Finding the pressure that gives La2HfPbO6 (R-3) a target lattice parameter a

At what pressure does La2HfPbO6 (R-3) reach a lattice parameter a of 6.1218 Å, to within 0.0060 Å? To find out, we run r2SCAN calculations in the unnamed plane-wave code at several settings. The set of settings that can be run is fixed to 0, 1.5, 3 and 6 GPa.

To begin, we calculate at 0 GPa. The result is 6.1787 Å. The current result is too high. It is known that pressure usually shortens the lattice parameters, so the search continues with 1.5 GPa. This gives 6.1587 Å. Drawing a straight line through the last two points puts the target near 4.3 GPa. We run at 3 GPa, the closest setting we can use, and get 6.1409 Å. The last two results, joined by a straight line, point to about 4.6 GPa. Running at the nearest available setting, 6 GPa, gives 6.1095 Å. This search finishes without a setting inside the tolerance. The target of 6.1218 Å sits between the results of the neighbouring settings 3 GPa and 6 GPa. The better of the two is 6 GPa, giving 6.1095 Å, and a straight line between them meets the target at roughly 4.8 GPa.